# Determination of the thickness of a film with (001) faces that yields a prescribed ionisation energy in Na3SbS4 (I-43m)

For Na3SbS4 (I-43m), the thickness of a film with (001) faces giving an ionisation energy of 6.385 eV within 0.010 eV is searched for, using PBEsol as implemented in VASP. The settings considered here are restricted to 7.1, 10.7, 14.2 and 17.8 Å.

Starting at 10.7 Å, the calculation gives 6.196 eV. As the value lies below the target and one run alone does not indicate the trend, 17.8 Å is tried next, giving 6.125 eV.

The last step went in the wrong direction, so 7.1 Å, on the other side, is tried next. It gives 6.382 eV. This lies within the tolerance, and the search was concluded after three runs.